# A target density among crystals that contain germanium

The workflow calculates the density of 12 crystals that contain germanium, one at a time. It stops when a result lies within 0.200 g/cm³ of 7.291 g/cm³. The calculations use PET-OMAD-S in UPET 0.3.1. Each candidate's mean atomic mass is available before the search starts. The values are as follows.

| candidate | structure | mean atomic mass (u) |
|---|---|---|
| Hg2GeSe4 | I-4 | 112.81 |
| MgGe2SnN4 | Cm | 43.04 |
| MgAl4GeN6 | Cm | 24.08 |
| Si3Ge3N8 | R3 | 29.59 |
| Ge2Pb | P3m1 | 117.49 |
| Sc2GeTe4 | I-4m2 | 96.13 |
| HfSi3Ge2C2 | P3m1 | 54.00 |
| TiPtGe2 | Pmn2_1 | 97.05 |
| ZnCu2GeTe4 | I-42m | 96.94 |
| Ta5Ge3 | I4/mcm | 140.33 |
| GeSn3 | R3m | 107.19 |
| Ge3P4 | Fd-3m | 48.83 |

The choice of candidates is guided by earlier results for crystals that contain germanium. In these, the density is mostly higher when the mean atomic mass is higher. Candidate one is GeSn3. It yields 5.619 g/cm³. The value is too low. Ta5Ge3 is calculated next, because its mean atomic mass of 140.33 u is higher. The result is 14.364 g/cm³. From the two latest results, a linear estimate puts the target at a mean atomic mass of 113.53 u. The next candidate is Hg2GeSe4, whose mean atomic mass is 112.81 u. The calculation gives 7.215 g/cm³. This crystal is the one that was looked for. The search ends here.